To find the pressure giving ZnCu2PbSe4 (I-4) a volume per atom of 22.972 Å³ (tolerance 0.090 Å³), a series of HISS calculations was carried out in the unnamed code. Calculations are available only at 0, 2, 4 and 6 GPa.

The initial calculation, at 4 GPa, returns 22.396 Å³. At this stage the result is too low. It is known that pressure lowers the volume per atom, so the search moved to 0 GPa, which gave 23.711 Å³.

A straight line through the last two runs reaches the target at about 2.2 GPa. The nearest available setting is 2 GPa, which gives 23.002 Å³. This lies within the tolerance, so the search ends here.

The runs discussed, in the order in which they were done:

```
pressure (GPa)  volume per atom (Å³)
4                             22.396
0                             23.711
2                             23.002
```